Among 9 crystals of two elements, which one reaches an effective hole mass of 0.307 mₑ within 0.020 mₑ? The effective hole mass is calculated for a single candidate at a time, using MS2 in VASP 6.6.1. From earlier calculations, the minimum direct gap of each candidate is already known, and the table below lists these values.

| candidate | structure | minimum direct gap (eV) |
|---|---|---|
| ZnS | R3m | 2.587 |
| SnC | zinc blende | 0.707 |
| HfO2 | fluorite | 3.999 |
| Ga2O3 | R-3c | 3.284 |
| ScN | P6_3/mmc | 1.484 |
| AlN | wurtzite | 4.653 |
| AlSb | wurtzite | 1.445 |
| ZnSe | R3m | 1.725 |
| ZnTe | R3m | 1.607 |

To choose the next candidate, we rely on a trend seen in earlier results for crystals of two elements: a larger minimum direct gap mostly comes with a larger effective hole mass.

1. We start with SnC, which gives 0.154 mₑ.
2. That is too low, so next comes a crystal with a larger minimum direct gap: AlSb, whose minimum direct gap is 1.445 eV. It gives 0.260 mₑ.
3. Going by a linear estimate through the last two results, the target lies at a minimum direct gap near 1.772 eV. Among the remaining crystals, ZnSe is closest with 1.725 eV, and it gives 0.316 mₑ.

So ZnSe is the crystal we were looking for, with 0.316 mₑ, found after three runs.